## Dependence of the mean nearest-neighbour distance of Ta2Ni (I4/mcm) on thickness of a film with (101) faces

For Ta2Ni (I4/mcm), the thickness of a film with (101) faces that gives a mean nearest-neighbour distance of 2.535 Å within 0.001 Å is determined with MACE-MPA-0, using MACE. Runs are restricted to 3.8, 5.7, 7.7 and 9.6 Å.

The first run, at 3.8 Å, gives 2.530 Å. 7.7 Å was chosen next and gave 2.545 Å. It was selected because the first run, made at an extreme setting, gave a value that was too low, which leaves only the settings on one side. The target is enclosed by the runs at 3.8 Å and 7.7 Å, so 5.7 Å is calculated next and gives 2.535 Å. This lies within the tolerance of the target, and the search is stopped here.